This section finds the strain along [1-100] under uniaxial stress that gives NbWTe4 (P-6m2) a transverse strain of −0.37 %, within 0.05 %. All runs used rev-vdW-DF2 as implemented in VASP 6.6.1. Only -2, -1, +1 and +2 % are available as settings for the runs.

We started at +1 %. This gives −0.26 %. The current result is too high. Because a crystal that is stretched in one direction usually shrinks across it, the search moved to +2 %, which gave −0.50 %. No setting met the tolerance. The target of −0.37 % lies between the results for +1 % and +2 %, which are neighbouring settings, but neither result is close enough. The closest is +1 %, with −0.26 %. A straight line between the two results reaches the target at about +1.5 %.